The aim is to identify, among 11 crystals of three elements, one with a minimum direct gap of 2.5 eV (within 0.1 eV), calculating candidates one after another with LDA in FLEUR MaX-R8.1. Prior to computing the properties, each structure was relaxed with PBEsol. The mean atomic mass is already known for every candidate and is listed below.

```
candidate,mean atomic mass (u)
CsLaTe2 (R-3m),131.75
BaTiO3 (cubic perovskite),46.64
KLiSe (P4/nmm),41.67
Ga3AsP2 (P3m1),57.67
NaCuTe (P4/nmm),71.38
TiSn3O8 (Cmmm),44.33
YAl2N3 (P3m1),30.82
YTlTe2 (R-3m),137.12
Ge2TeS (Cm),76.23
Y2TeO2 (I4/mmm),67.48
KTaO3 (cubic perovskite),53.61
```

Among crystals of three elements, a higher mean atomic mass has mostly gone with a smaller minimum direct gap in earlier results, and the choice of candidates follows this trend.

1. Calculation starts with Ge2TeS, which gives 0.5 eV.
2. Below target. Next is YAl2N3, chosen for its lower mean atomic mass (30.82 u), with the result 2.6 eV.

This crystal is therefore the one sought, and the search ends here.